The aim here is to find the biaxial strain in the (110) plane at which Si3N4 (I-43d) has a volume per atom of 9.000 Å³, to within 0.030 Å³. The runs were done with PBEsol in Quantum ESPRESSO. Calculations are available only at the following settings: -4.5, -3, -1.5 and 0 %.

At 0 %, the starting point, the result is 9.617 Å³. The value so far is too high. Since stretching a crystal usually gives it more volume, the next setting to try is -3 %, which gives 9.204 Å³.

A straight line through the last two runs reaches the target at about -4.5 %. The nearest available setting is -4.5 %, which gives 8.998 Å³. That is close enough to the target of 9.000 Å³, and the search ends.

All runs mentioned so far are collected in the following table, in the order they were carried out.

```
strain (%)  volume per atom (Å³)
0                          9.617
-3                         9.204
-4.5                       8.998
```